### Picking one of the crystals of space group R3m by its Young's modulus

Here we ask which of 12 crystals of space group R3m comes within 4.0 GPa of a Young's modulus of 34.3 GPa. Calculations with PET-MAD-S 1.6 in UPET are run for one candidate after another. Here are the values of volume per atom for the candidates, known from earlier calculations.

| candidate | volume per atom (Å³) |
|---|---|
| Cd5TeS4 | 27.092 |
| ZrMoCN | 11.330 |
| GaCuTe2 | 27.597 |
| Al5As2P3 | 21.456 |
| Hf2TaNbV8 | 15.701 |
| Zn4CdTe2S3 | 24.184 |
| MgCd4Te5 | 34.896 |
| In7P3N4 | 19.489 |
| Ga7Sb6As | 28.027 |
| Cd3HgTe3Se | 33.715 |
| Al2GaInSb4 | 30.669 |
| TaRe3Te4S4 | 22.032 |

Earlier results show that, for crystals of space group R3m, the Young's modulus is mostly lower where the volume per atom is larger. This is the rule we use to pick candidates.

We begin with Hf2TaNbV8, which gives 130.7 GPa. The result is above the target. We therefore move to a larger volume per atom and try Zn4CdTe2S3 (24.184 Å³), which gives 66.9 GPa. A straight line through the last two results puts the target at a volume per atom of about 28.519 Å³. Of the candidates left, Ga7Sb6As comes nearest (28.027 Å³), and it gives 77.0 GPa. The result for Ga7Sb6As moved away from the target, against the rule of thumb, so volume per atom is not all that matters. The search goes on. We are too high, which points to a crystal with a larger volume per atom. With 30.669 Å³, Al2GaInSb4 fits, and it gives 62.8 GPa. We are too high, which points to a crystal with a larger volume per atom. With 33.715 Å³, Cd3HgTe3Se fits, and it gives 33.8 GPa. So this crystal is the one we were searching for, and we can stop here.